## Target effective hole mass in crystals of three elements

Target: an effective hole mass of 1.8 mₑ, within 0.1 mₑ. Candidates: 10 crystals of three elements. Method: PBE+rVV10L in VASP, one candidate at a time. Structure relaxation was done with rVV10 prior to the calculations listed here. Earlier calculations provide the minimum direct gap for all candidates, as listed here.

| candidate | minimum direct gap (eV) |
|---|---|
| CdSnO2 (P4mm) | 1.19 |
| Ge2SeS (Pmc2_1) | 1.24 |
| PbSeO3 (P2_1/m) | 2.76 |
| SnPbO2 (Cmc2_1) | 1.61 |
| Hf3TiS8 (P-3m1) | 0.43 |
| WMo3O12 (Pm) | 2.31 |
| GeSnO2 (P4mm) | 2.01 |
| GeSnS2 (Pmc2_1) | 1.30 |
| PtSn3S8 (P-3m1) | 1.34 |
| MgSnO2 (P4mm) | 1.94 |

Among crystals of three elements, a larger minimum direct gap mostly goes with a larger effective hole mass. Earlier results show this, and the search uses it.

First we calculate GeSnO2. The effective hole mass is 1.1 mₑ. This is too low. So a crystal with a larger minimum direct gap is next: PbSeO3, with 2.76 eV. It gives 2.0 mₑ. Above the target, so we move to a smaller minimum direct gap. WMo3O12 has 2.31 eV and gives 1.8 mₑ. This crystal meets the target of 1.8 mₑ. The search ends here.